Finding the number of layers that gives In2SeS (P3m1) the minimum direct gap we want

We want the number of layers at which the minimum direct gap of In2SeS (P3m1) reaches 1.269 eV, within 0.050 eV, and we find it with PBE+D3(BJ) calculations in VASP. The runs are limited to 1, 2, 3 and 4 layers, and nothing in between.

Our first try is at 4 layers, and it comes out at 0.848 eV. Starting at an end of the range, we get a value that is too low. That leaves one direction to search in. 2 layers comes next and gives 1.242 eV. That falls inside the tolerance around the target, and we are done after two runs.